For BaCa2Ti3O9 (Cmmm), the biaxial strain in the (100) plane is varied until the density equals 4.630 g/cm³ within 0.007 g/cm³. Each run is a rigid-ion Morse calculation in LAMMPS 22 Jul 2025. Calculations can be carried out for 0, +0.5, +1 and +1.5 % only, and at no other setting.

At +0.5 %, the first result is 4.677 g/cm³.

The current value is too high. Since stretching a crystal usually lowers its density, the next run uses +1.5 %. It gives 4.612 g/cm³.

Drawing a straight line through the last two points puts the target near +1.22 %. The run at +1 %, the closest available setting, gives 4.645 g/cm³.

The results for the adjacent settings +1 % and +1.5 % enclose 4.630 g/cm³, yet each lies outside the tolerance. The closest result belongs to +1 % and amounts to 4.645 g/cm³. Joining the two results by a straight line gives an estimate of about +1.23 % for the target.